It is to be determined at which biaxial strain in its plane the ionisation energy of BiSbTeSe2 (single layer) is 5.871 eV, with a tolerance of 0.007 eV. rSCAN calculations in GPAW are used for this. The crystal structures had been relaxed with PBEsol before these calculations were made. The runs are limited to 0, +0.75, +1.5 and +2.25 %, and no other settings can be calculated.

A first run was made at +1.5 %, giving 5.916 eV. This value is too high, and from a single run the direction of the correction cannot be told, so a second run was made at +0.75 %. It gave 5.867 eV. The value is accepted, since it falls within the tolerance of the target. The search ends after two runs.